My goal was a band gap of 4.302 eV for MgGeO3 (C2/c), within 0.009 eV, by adjusting the pressure. I did the calculations in GPAW at the HSE06@PBE level. The structures themselves come from an earlier relaxation with PBE. Of all the settings, only 0, 1.5, 3, 4.5 and 6 GPa are open to me for runs.

My first run, at 0 GPa, gave 4.170 eV. The value from my first run was too low, and that run had used the last setting available in that direction. That left one side only, so I tried 3 GPa and got 4.257 eV. From a linear estimate based on the last two results, the target should lie near 4.6 GPa. I ran the closest available setting, 4.5 GPa, and got 4.300 eV. Close enough to the target, so I stopped here.

For reference, this table lists every run from above in the order it was made.

| pressure (GPa) | band gap (eV) |
|---|---|
| 0 | 4.170 |
| 3 | 4.257 |
| 4.5 | 4.300 |